Step by step: matching a target shear modulus among crystals of space group Cm

The task is to pick, from 10 crystals of space group Cm, a crystal whose shear modulus is 11.42 GPa, give or take 2.00 GPa. Each candidate is calculated in turn with SevenNet-l3i5+D3(BJ), using SevenNet. For each candidate, the formation energy is already known from earlier calculations. The table that follows lists them.

| candidate | formation energy (eV/atom) |
|---|---|
| HfTi2Pb3O9 | −2.451 |
| Al3Ga5As4P4 | −0.421 |
| BiSb5Te7Se2 | −0.185 |
| GeSnBi4Te8 | −0.230 |
| AlIn3Sb4 | −0.046 |
| In6Te5S | −0.323 |
| Bi2Sb2Te3Se3 | −0.255 |
| La4Lu2ScAlO12 | −3.472 |
| Al3InO6 | −2.663 |
| Bi2Sb2Se3S3 | −0.373 |

Earlier calculations on crystals of space group Cm show a trend that guides our choice: crystals of this kind with a higher formation energy mostly have a lower shear modulus. We start with Bi2Sb2Se3S3, whose shear modulus comes out as 15.74 GPa. To bring the value down, a crystal with a higher formation energy is needed. BiSb5Te7Se2, with a formation energy of −0.185 eV/atom, gives 15.59 GPa. The result is above the target. Moving to a higher formation energy leads to AlIn3Sb4, whose formation energy is −0.046 eV/atom. The calculation gives 12.79 GPa. Because this result is within the tolerance, this crystal is the one we were looking for.